A target longitudinal speed of sound among crystals that contain cobalt

A longitudinal speed of sound of 4.7 km/s, within 0.1 km/s, is wanted from one of 13 crystals that contain cobalt. Calculations with PET-OMat-S in UPET 0.3.1 test the candidates one after another. The mean atomic mass of every candidate is known in advance. It is listed below.

\begin{tabular}{lr}
\hline
candidate & mean atomic mass (u) \\
\hline
AlCoRu (I4mm) & 62.33 \\
TiAlCoRh (P4mm) & 59.17 \\
TaCo2Mo (Cmmm) & 98.69 \\
CoGe2 (I4/mcm) & 68.06 \\
Co2NiPtGe8 (C2/m) & 79.39 \\
CoCu (P4/nmm) & 61.24 \\
Al3Co2Ag (P4/mmm) & 51.11 \\
CoIrSi4 (P4/mmm) & 60.58 \\
Co9Pd (Amm2) & 63.68 \\
HfCoIr2Si4 (Pm) & 91.78 \\
Al2CoNi (R3m) & 42.90 \\
Co2Ni6Si3Ge (P3m1) & 52.24 \\
AlCo2Ni (C2/m) & 50.89 \\
\hline
\end{tabular}

Among crystals that contain cobalt, those with a higher mean atomic mass mostly have a lower longitudinal speed of sound, according to earlier results. The search follows this. Starting with TiAlCoRh, we obtain 6.0 km/s. This lies above the target. We move to a higher mean atomic mass and pick HfCoIr2Si4 (91.78 u). It gives 4.7 km/s. HfCoIr2Si4 meets the target with 4.7 km/s, after two runs.